Finding the strain along [1-100] under uniaxial stress that gives Ga4TeSe3 (P3m1) the wanted minimum direct gap

Problem: at which strain along [1-100] under uniaxial stress does the minimum direct gap of Ga4TeSe3 (P3m1) reach 0.77 eV, to within 0.01 eV? We answer this with MS2 calculations in GPAW. The structures used here were not relaxed with the same method: they had been relaxed with PBE+D3(BJ) beforehand. Keep in mind that calculations are available only at -2.25, -1.5, -0.75 and 0 %, so the answer has to be one of these settings.

The first run, at 0 %, gives 0.83 eV. Result of the first run, at an extreme setting: too high. Settings on one side are therefore excluded, and −0.75 % is run next. It gives 0.81 eV. Fitting a straight line to the last two results suggests −2.25 %. Rounding to the nearest available setting, we run −2.25 % and get 0.73 eV. A linear estimate from the last two points puts the target near −1.50 %. We take the closest setting, −1.5 %, and obtain 0.77 eV. This meets the target of 0.77 eV within the tolerance, so no further runs are needed.